Using GPAW with r2SCAN, we looked for the share of Mg replaced by Cd at which KMgF3 (cubic perovskite) attains a lattice parameter a of 4.23 Å, accepting results within 0.02 Å. Runs are available at 0, 33.3, 66.7 and 100 % and at no other settings.

A first run at 100 % returns 4.39 Å.

Because the first run was already at a limit of the range and came out too high, the remaining choices all fall on one side. 66.7 % was next in line and produced 4.24 Å. That result lies within the tolerance, and no further runs were needed. The search took two runs in total.